Calculations with LDA in VASP 6.6.1 show at which share of Br replaced by Cl the formation energy of CsPbBr3 (cubic perovskite) comes to -1.6383 eV/atom, within 0.0070 eV/atom. The available settings are 0, 33.3, 66.7 and 100 %. No others can be used.

The first run, at 66.7 %, gives -1.5935 eV/atom. This lies above the target. To learn which way to go, a second run follows at 33.3 %. It yields -1.5480 eV/atom. A straight line through the last two runs reaches the target at about 100 %. The nearest available setting is 100 %. It gives -1.6411 eV/atom. This is close enough to the target of -1.6383 eV/atom. The search stops here.